Searching among crystals that contain oxygen for a chosen band gap

We seek a crystal with a band gap of 1.26 eV, within 0.30 eV, among 16 crystals that contain oxygen. Each candidate is calculated in turn with r2SCAN, using the unnamed code.

The candidates and their known mean atomic masses are listed below.

```
candidate  structure  mean atomic mass (u)
Na2CO3      P6_3/mmc                    18
CaO        rock salt                    28
YbTl2ClO4     P4/mmm                    85
SnO2          P6_422                    50
Pb3O4           Pbam                    98
Ti3SiO8         Pmm2                    25
BaO        NiAs type                    77
HfO2          rutile                    70
TiO2          P3_121                    27
SiO2            Ima2                    20
TaO2F       P4_2/mmc                    58
CuO         P4_2/mmc                    40
SnO        rock salt                    67
Ba2SO         P4/mmm                    81
Sr2ZnMoO6       I4/m                    43
SiO2           Ia-3d                    20
```

Earlier results for crystals that contain oxygen show that the mean atomic mass and the band gap mostly move in opposite directions. This trend guides the choice of candidates.

First, TiO2 is examined. Its band gap is 4.05 eV. The target lies below this value. The next crystal should have a higher mean atomic mass, and HfO2, at 70 u, is chosen. Its result is 4.53 eV. The rule of thumb fails for HfO2, whose result lies further from the target. Other factors besides the mean atomic mass must play a role. The search proceeds. Since the result is too high, a candidate with a higher mean atomic mass is chosen. Pb3O4 has a mean atomic mass of 98 u and gives 1.35 eV. It meets the target of 1.26 eV within the tolerance. The search ends after three runs.